The search covers 9 crystals that contain magnesium. The goal is a volume per atom of 25.30 Å³ within 0.80 Å³, calculated for each candidate in turn with r2SCAN in VASP. The mean atomic mass is known for all candidates and appears in the following table.

```
candidate    structure  mean atomic mass (u)
CsMgBr3       P6_3/mmc                  79.4
MgZnTe2            R3m                  86.2
MgZnCo2F10          C2                  28.4
KLaMgMoO6        F-43m                  39.4
MgZnS2            R-3m                  38.5
Mg4ZnCdO6        P-3m1                  30.9
Mg4Au3Rh         Im-3m                  98.9
Mg4AsBr3Cl2      P-62m                  48.3
Mg4Ni3            C2/m                  39.0
```

The choice follows a trend from earlier results for crystals that contain magnesium. Where the mean atomic mass is higher, the volume per atom is mostly larger as well. MgZnCo2F10 comes first, with a volume per atom of 11.95 Å³. To raise the value, you take CsMgBr3, with a higher mean atomic mass (79.4 u), and obtain 33.16 Å³. The result lies above the target. You move to a lower mean atomic mass and pick KLaMgMoO6 (39.4 u), which yields 12.23 Å³. Too low, so you choose Mg4AsBr3Cl2, whose mean atomic mass is higher at 48.3 u. The calculation gives 26.41 Å³. None of the untried candidates has a mean atomic mass between 39.4 u and 48.3 u, the range that the results and the search rule point to. The search therefore ends without a match after four runs. The closest value comes from Mg4AsBr3Cl2: 26.41 Å³.